Finding the biaxial strain in the (110) plane at which Sr2TaAlO6 (P4/mmm) reaches a target density

We want the biaxial strain in the (110) plane at which Sr2TaAlO6 (P4/mmm) has a density of 6.37 g/cm³, give or take 0.01 g/cm³. To find it we run PET-OMat-S calculations with UPET 0.3.1. Keep in mind, though, that runs are possible at -0.75, 0, +0.75 and +1.5 % and nowhere in between.

Our opening run at 0 % yields 6.44 g/cm³. The value so far is too high, and since stretching a crystal usually lowers its density, the next setting to try is +0.75 %, which gives 6.37 g/cm³. So we have hit the target of 6.37 g/cm³ within the tolerance, and it took two runs in total.